# Matching a required mean nearest-neighbour distance among crystals that contain magnesium

Which of 13 crystals that contain magnesium reaches a mean nearest-neighbour distance of 1.3124 Å, within 0.0400 Å? Candidates are calculated one after another with r2SCAN in GPAW. Mean atomic mass is already known for each candidate:

| candidate | structure | mean atomic mass (u) |
|---|---|---|
| MgZnO2 | I4_1/amd | 30.4 |
| MgB2H8 | P4_2nm | 4.9 |
| MgZnO2 | Cmmm | 30.4 |
| MgIn4CdTe8 | F-43m | 115.5 |
| MgGeO3 | R-3 | 29.0 |
| Mg2CdH6 | Fm-3m | 18.6 |
| MgPb3S4 | Pm-3m | 96.8 |
| KMgAs | P4/nmm | 46.1 |
| K3Mg2CdF9 | P-3m1 | 30.0 |
| MgNi4S6 | R-3 | 41.0 |
| MgCdS2 | P3m1 | 50.2 |
| Mg2AgSb | Heusler | 69.6 |
| MgAl2GeC | P3m1 | 32.6 |

Earlier results for crystals that contain magnesium show that those with a higher mean atomic mass mostly have a larger mean nearest-neighbour distance. This guides the choice of the next candidate.

1. Candidate one, KMgAs, yields 2.9647 Å.
2. The result is above target. Next is MgB2H8, with a lower mean atomic mass of 4.9 u, giving 1.2881 Å.

The result lies within the tolerance, so the search stops at this crystal.